Finding the biaxial strain in the (001) plane that gives Ba2SrPbO (P4/mmm) a target volume per atom

The goal is a volume per atom of 31.645 Å³, within 0.080 Å³, for Ba2SrPbO (P4/mmm), and the setting we vary is the biaxial strain in the (001) plane. All runs use PET-MAD-S 1.6 in UPET 0.3.1. Because runs can only be done at 0, +1.2, +2.4 and +3.6 %, the question has to be settled at one of these settings.

The search begins at 0 %, where the value is 31.223 Å³.
Our current value is too low. Physics points the way here: stretching a crystal usually gives it more volume. Following that, we moved to +2.4 % and obtained 32.209 Å³.
The linear estimate from the last two runs is about +1.0 %. The closest setting we can use is +1.2 %, which yields 31.670 Å³.
This lies within the tolerance of the target, so the search ends here, after three runs.

Below, each run mentioned in the text appears once, in the same order as it was made.

| strain (%) | volume per atom (Å³) |
|---|---|
| 0 | 31.223 |
| 2.4 | 32.209 |
| 1.2 | 31.670 |